### Which strain along [001] under uniaxial stress brings Cu4AuPd3 (Pmm2) to the target mean nearest-neighbour distance?

We want the strain along [001] under uniaxial stress that brings the mean nearest-neighbour distance of Cu4AuPd3 (Pmm2) to 2.6029 Å, allowing 0.0030 Å either way. Calculations with EAM in LAMMPS settle this. The settings we can compute are limited to -3, -2, -1 and 0 %.

At 0 %, the first run gives 2.6442 Å. So far the result is too high. We know that stretching a crystal usually moves its atoms apart, and that points the search toward -1 %. The run with -1 % gave 2.6259 Å. A straight line through the last two runs reaches the target at about -2.3 %. The nearest available setting is -2 %, which gives 2.6031 Å. This meets the target of 2.6029 Å within the tolerance, so no further runs are needed.